The aim was to find the biaxial strain in the (0001) plane at which the strain normal to the plane of MgZnTe2 (P3m1) reached -0.90 %, within 0.20 %. This was answered with CHGNet 0.3.0 calculations in the chgnet package. Runs were possible only at the following settings: -1.6, -0.8, +0.8 and +1.6 %.

The first run, at -1.6 %, gave 1.90 %. So far the value had been too high. It is known that a crystal that is stretched in a plane usually gets thinner across it. On that basis +0.8 % was chosen next, and it gave -0.98 %. The result fell within the tolerance, and no further runs were needed. The runs, interpolated, placed an exact -0.90 % near +0.733 %.